The question addressed here is at which biaxial strain in the (0001) plane the in-plane stress of Te (P3_221) comes to -0.19 GPa, allowing a deviation of 0.04 GPa. Calculations with r2SCAN+D3(BJ), run in GPAW, are used to answer it. Calculations in this data set can be run only at -1.6, -0.8, +0.8 and +1.6 %, and no intermediate settings are available.

The search begins at +1.6 %, where the result is 0.39 GPa. The result up to here was too high. Given that more stretching needs more tensile stress, the appropriate next setting was -0.8 %, and it gave -0.20 GPa. That result lies close enough to the target of -0.19 GPa, and no further runs were needed. An interpolation between the runs places the setting for exactly -0.19 GPa at about -0.759 %.